Finding the pressure that gives BaSnO3 (R-3) a chosen minimum direct gap

Problem: find the pressure for which the calculated minimum direct gap of BaSnO3 (R-3) lies within 0.01 eV of 3.30 eV. Method: PBEsol, in Quantum ESPRESSO. Only the following settings are available for runs: 0, 5, 10, 15 and 20 GPa.

At 0 GPa, the starting point, the result is 3.06 eV. An initial calculation at the limit of the range gave a value below the target. Only settings in one direction are therefore left, and 10 GPa follows with 3.27 eV.

Not far enough yet. The next setting along the same direction is 15 GPa, and it gives 3.34 eV. No setting meets the target of 3.30 eV. Its value lies between the results for the neighbouring settings 10 GPa and 15 GPa, but both miss the tolerance. The nearer one is 10 GPa, which gives 3.27 eV. Interpolating linearly between them, the target would be reached at about 12.1 GPa.